# Which of the crystals of four elements has the wanted bulk modulus

This entry searches 10 crystals of four elements for one with a bulk modulus of 141.1 GPa, within 6.0 GPa. Candidates are calculated one by one with MACE-MPA-0 in MACE. From earlier calculations, the candidates have the following values of volume per atom.

```
candidate           volume per atom (Å³)
MnNi9PdPt (P4mm)                    11.9
AlGa3SbN3 (P3m1)                    15.4
TaNbGa2Fe4 (R-3m)                   13.2
ScAl2InO6 (P2_1/c)                  11.2
Li2SnPbO4 (P-6m2)                   14.6
Ta3NbV2N6 (P3)                      10.7
YSc2GaN4 (I4/mmm)                   11.9
Mg2Zn2Te3Se (R3m)                   30.6
SrSc4PbO8 (Amm2)                    13.1
YCu2PS2 (I4/mmm)                    20.8
```

For crystals of four elements, earlier results indicate that the bulk modulus is mostly lower where the volume per atom is larger. The search uses this to decide which candidate to try.

The first candidate is Li2SnPbO4. Its bulk modulus is 74.9 GPa. Too low, so the search moves to a smaller volume per atom. Ta3NbV2N6 has 10.7 Å³ and gives 293.7 GPa. A straight line through the last two results puts the target at a volume per atom of about 13.4 Å³. Of the candidates left, TaNbGa2Fe4 comes nearest, with 13.2 Å³. It gives 218.3 GPa. Status: no match. Expected volume per atom range: 13.2 Å³ to 14.6 Å³, from the results so far and the search rule. Untried candidates in this range: none. Closest result: Li2SnPbO4, with 74.9 GPa.